Picking a crystal from films that contain palladium by its surface energy

Which of 11 films that contain palladium has a surface energy of 1.31 J/m², within 0.04 J/m²? To find out, the surface energy is calculated with PBEsol in GPAW 26.7.0, one candidate at a time. What earlier calculations tell us about the mean nearest-neighbour distance of the candidates is summarised in this table.

| candidate | crystal structure | film | mean nearest-neighbour distance (Å) |
|---|---|---|---|
| CoPdGe(100) | P4/nmm | 8.9 Å | 2.39 |
| ScPdSb(110) | half-Heusler | 4.4 Å | 2.58 |
| Rb2Pd3Se4(010) | Fddd | 8.3 Å | 2.64 |
| BaPd2As2(100) | I4/mmm | 8.9 Å | 2.63 |
| PdPt5Ge3(010) | Amm2 | 17.6 Å | 2.49 |
| LaPd3(111) | Cu3Au type | 9.6 Å | 2.85 |
| MnFeNiPd(110) | P4mm | 5.7 Å | 2.47 |
| AlPd(110) | CsCl type | 10.8 Å | 2.58 |
| NiPdGe2(010) | P2_1/m | 5.3 Å | 2.34 |
| Mn2AgPdAs2(001) | P-4m2 | 19.5 Å | 2.61 |
| FePd(10-10) | NiAs type | 7.0 Å | 2.56 |

Earlier results for films that contain palladium offer a useful guide: among them, a larger mean nearest-neighbour distance mostly goes with a lower surface energy. That pattern shapes the choice of which candidate to try. To start with, MnFeNiPd(110) is calculated and gives 2.07 J/m². The value lies above the target. A larger mean nearest-neighbour distance is needed, and Rb2Pd3Se4(010), with 2.64 Å, gives 0.78 J/m². A straight line through the last two results puts the target at a mean nearest-neighbour distance of about 2.57 Å. Of the crystals left, FePd(10-10) comes closest with 2.56 Å, and it gives 1.84 J/m². Following a straight line through the last two points leads to a mean nearest-neighbour distance of about 2.60 Å. The best match left is Mn2AgPdAs2(001), with 2.61 Å, and the calculation returns 0.74 J/m². The value lies below the target. A smaller mean nearest-neighbour distance is needed, and ScPdSb(110), with 2.58 Å, gives 1.32 J/m². This is within the tolerance of the target value, so this crystal is the answer.